Maximum zone-centre phonon frequency without LO shift across crystals that contain arsenic

Which of 8 crystals that contain arsenic gives a maximum zone-centre phonon frequency without LO shift of 551.1 cm⁻¹? We accept results within 20.0 cm⁻¹. Calculations use PET-OMat-S in UPET, one candidate at a time. Earlier calculations cover the mean nearest-neighbour distance of each candidate. The values are collected in this table.

| candidate | structure | mean nearest-neighbour distance (Å) |
|---|---|---|
| Ca2AlCd2As | P-6 | 2.92 |
| Cu3AsS4 | P-43m | 2.29 |
| ScCd2AsO6 | P4/mmm | 2.04 |
| Zn3As2 | P4_2/nmc | 2.48 |
| AuAsO2 | R-3m | 2.10 |
| Mg2ZnAs2 | I4/mmm | 2.49 |
| AlInAsP | R3m | 2.45 |
| As3N5 | Imm2 | 1.84 |

For crystals that contain arsenic, earlier results link mean nearest-neighbour distance and maximum zone-centre phonon frequency without LO shift. As the mean nearest-neighbour distance rises, the maximum zone-centre phonon frequency without LO shift usually falls. The choice follows that link.

We start with Mg2ZnAs2. The result is 315.1 cm⁻¹. The result is below the target. The next candidate should have a smaller mean nearest-neighbour distance. We take Cu3AsS4, whose mean nearest-neighbour distance is 2.29 Å, and get 310.4 cm⁻¹. The rule of thumb fails for Cu3AsS4. Its result moved away from the target, so the mean nearest-neighbour distance is not the whole story. Since the value is too low, we look for a smaller mean nearest-neighbour distance. ScCd2AsO6 has 2.04 Å. It gives 807.7 cm⁻¹. A straight line through the last two points hits the target near a mean nearest-neighbour distance of 2.17 Å. The best remaining match is AuAsO2, at 2.10 Å. Its result is 545.0 cm⁻¹. The result is close enough to the target. So this crystal is the one we wanted.